**Identifying a crystal with the required minimum direct gap from among crystals that contain gallium**

Which of 12 crystals that contain gallium has a minimum direct gap of 0.94 eV, within 0.05 eV? Candidates are calculated one by one, using PBE+D3(BJ) in GPAW. The geometries used here are those obtained from an earlier relaxation with PBE.

For guidance, the mean atomic mass of each candidate, already known, is tabulated below.

```
candidate           mean atomic mass (u)
AlGa3Se6 (Cm)                         71
AlGa5P6 (Cm)                          47
Al2Ga5InAs8 (Cm)                      70
AlGa3S6 (Cm)                          43
Al2Ga2InAs2P3 (Cm)                    55
GaAlP2 (R3m)                          40
GaIn2P3 (P3m1)                        65
GaAlP2 (P-4m2)                        40
AlGa2P3 (P3m1)                        43
GaAlAs2 (Pmn2_1)                      62
AlGaInP3 (Imm2)                       51
Al2Ga3As3P2 (Imm2)                    55
```

In crystals that contain gallium, earlier calculations show the minimum direct gap tending to be smaller when the mean atomic mass is higher. Candidates are chosen with this in mind.

The first calculation, for AlGa3S6, yields 1.14 eV. Since the value is too high, the search moves to a higher mean atomic mass and takes AlGaInP3 (51 u), which yields 1.41 eV. The result for AlGaInP3 moved away from the target, contrary to the rule of thumb, so the mean atomic mass is not the only factor at work. Being too high, this points towards a higher mean atomic mass. The candidate GaAlAs2, with a mean atomic mass of 62 u, gives 0.93 eV. This crystal fits the target, and the search stops here.